I ask at which share of Rh replaced by Ru the lattice parameter a of Rh (fcc) reaches 3.7989 Å, within 0.0007 Å, and answer this with r2SCAN calculations in VASP 6.6.1. For this question I was limited to 0, 25, 50 and 75 %.

I begin at 0 %, where I find 3.8046 Å.

I began at an extreme of the setting range and obtained a value above the target. That left settings on one side only, and I continued with 50 %, which yielded 3.7942 Å.

A straight line through the last two runs reaches the target at about 27 %. The nearest available setting is 25 %, which gives 3.7990 Å.

This matches the target of 3.7989 Å within the tolerance, so I stopped the search after three runs.